Finding the strain along [0001] under uniaxial stress that gives Sc5Al2N7 (R-3m) a chosen band gap

This search looks for the strain along [0001] under uniaxial stress that gives Sc5Al2N7 (R-3m) a band gap of 0.35 eV. The tolerance is 0.01 eV. Each run uses PBE in VASP 6.6.1. The search is limited to -2, -1, 0, +1 and +2 %. Runs cannot be made at any other setting.

A first calculation at 0 % gives 0.29 eV. The value is too low. With only one run, the right direction is unclear. The second run, at +1 %, gives 0.34 eV. This lies within the tolerance. The search took two runs.